Reaching a wanted strain normal to the plane in Cd2SnO4 (Pbam): a scan of the biaxial strain in the (100) plane

The question here is which biaxial strain in the (100) plane brings the strain normal to the plane of Cd2SnO4 (Pbam) to 2.2 % within 0.2 %. It is answered with MACE-MPA-0 calculations in MACE 0.3.16. At settings other than -2.4, -1.2, +1.2 and +2.4 %, no runs could be done.

The first run, at −1.2 %, gives 1.0 %.

Up to this point the value was too low. It is known that a crystal that is stretched in a plane usually gets thinner across it, so the search moved to −2.4 % and obtained 2.1 %. This meets the target within the tolerance, which ended the search.